Using r2SCAN+D3(BJ) in VASP, we calculated the change in volume per atom for one candidate at a time in order to find which of 10 point defects in crystals that contain selenium reaches 0.56 % within 0.10 %. Earlier calculations provide the distance to the site's neighbours of each candidate. These are collected in the following table.

<table>
<tr><th>candidate</th><th>crystal structure</th><th>defect</th><th>mean distance to neighbours (Å)</th></tr>
<tr><td>ZrTiTeSe3</td><td>Pm</td><td>Hf-doped, cell of 24 atoms</td><td>2.692</td></tr>
<tr><td>TaMoSe2S2</td><td>P-6m2</td><td>Nb-doped, cell of 24 atoms</td><td>2.468</td></tr>
<tr><td>NbWSe4</td><td>P-6m2</td><td>Cl-doped, cell of 24 atoms</td><td>2.499</td></tr>
<tr><td>ZrHfSe2S2</td><td>P-3m1</td><td>Cl-doped, cell of 24 atoms</td><td>2.649</td></tr>
<tr><td>Nb4Se3S5</td><td>P3m1</td><td>6.67% Cl</td><td>2.571</td></tr>
<tr><td>Ga8Te3Se5</td><td>P3m1</td><td>6.67% Sb</td><td>2.594</td></tr>
<tr><td>Ga3In5Se5S3</td><td>Cm</td><td>20% Cd</td><td>2.571</td></tr>
<tr><td>W3MoSe8</td><td>P-6m2</td><td>Sb-doped, cell of 36 atoms</td><td>2.738</td></tr>
<tr><td>PtSnSe3S</td><td>P3m1</td><td>Br-doped, cell of 24 atoms</td><td>2.879</td></tr>
<tr><td>W2SeS3</td><td>P2_1/m</td><td>16.7% N</td><td>2.013</td></tr>
</table>

Among point defects in crystals that contain selenium, earlier results show that a larger distance to the site's neighbours generally goes with a larger change in volume per atom. This trend guided the choice of candidates.

1. We began with W2SeS3 with 16.7% N, for which the change in volume per atom was calculated to be −1.75 %.
2. Since the value was too low, Nb-doped TaMoSe2S2 was calculated next, its distance to the site's neighbours of 2.468 Å being larger. The result was 0.02 %.
3. A linear estimate based on the two latest results puts the target near a distance to the site's neighbours of 2.607 Å. The nearest remaining candidate is Ga8Te3Se5 with 6.67% Sb, with 2.594 Å, which yielded 0.50 %.

Ga8Te3Se5 with 6.67% Sb, at 0.50 %, fulfils the criterion, and the search concluded after three runs.